**The change in volume per atom of point defects in crystals that contain sulfur and the choice of a candidate**

This search covers 15 point defects in crystals that contain sulfur. The target is a change in volume per atom of 3.9 %, within 0.2 %, calculated with r2SCAN in the unnamed plane-wave code for one candidate at a time. Values of distance to the site's neighbours from prior calculations are available for all candidates:

```
candidate    crystal structure                                                               defect  mean distance to neighbours (Å)
ZnS                     P6_3mc                                           Pb-doped, cell of 32 atoms                           2.7211
Na2In3AgS6                C2/m                                           As-doped, cell of 36 atoms                           2.7875
BaBBiS4                    P-1                                           Zn-doped, cell of 42 atoms                           2.1980
BeS                zinc blende                                                             12.5% Br                           2.4899
Mg2Zn3S5                   R3m                                                               20% Br                           2.8101
OsS2                      Pa-3                                            P-doped, cell of 48 atoms                           2.3224
Ag5PS4Cl2                 Amm2                                           Si-doped, cell of 48 atoms                           2.1342
Rb4Ni3Pd3S8                 C2                                           Al-doped, cell of 36 atoms                           2.2918
La3SO3                     R-3                                           As-doped, cell of 28 atoms                           3.0617
Zn2AlCuS4                I-42m                                           Pb-doped, cell of 40 atoms                           2.6612
Al2CS                      R3m  P-doped, −3.6% biaxial strain in the (0001) plane, cell of 28 atoms                           2.2675
AlAgS2                    P3m1                                                             12.5% Se                           2.4906
Cd4TeS3                   R-3m                                           Al-doped, cell of 32 atoms                           2.5345
ZnCd5SeS5                 P3m1                                           In-doped, cell of 48 atoms                           2.5701
Zn2Cd2SeS3                P3m1                                           Br-doped, cell of 32 atoms                           2.7777
```

Earlier results for point defects in crystals that contain sulfur show that those with a larger distance to the site's neighbours mostly have a larger change in volume per atom. This guides the choice of candidates. Starting with P-doped Al2CS, the result is 1.0 %. The result falls short of the target, so the search turns to a larger distance to the site's neighbours. With In-doped ZnCd5SeS5, whose distance to the site's neighbours is 2.5701 Å, the value is 0.7 %. Contrary to expectation, the result for In-doped ZnCd5SeS5 moved away from the target. This shows that the distance to the site's neighbours alone is not decisive. The search proceeds. As the value is below the target, Mg2Zn3S5 with 20% Br is tried next, having a larger distance to the site's neighbours (2.8101 Å). It yields 9.3 %. Drawing a straight line through the two latest results gives a distance to the site's neighbours of about 2.6594 Å. Pb-doped Zn2AlCuS4, with 2.6612 Å, is closest among those left and yields 2.8 %. A linear estimate places the target at a distance to the site's neighbours of about 2.6864 Å. Among the remaining candidates, Pb-doped ZnS is nearest with 2.7211 Å, and its result is 3.9 %. This matches the target of 3.9 % within the tolerance, so the search is complete.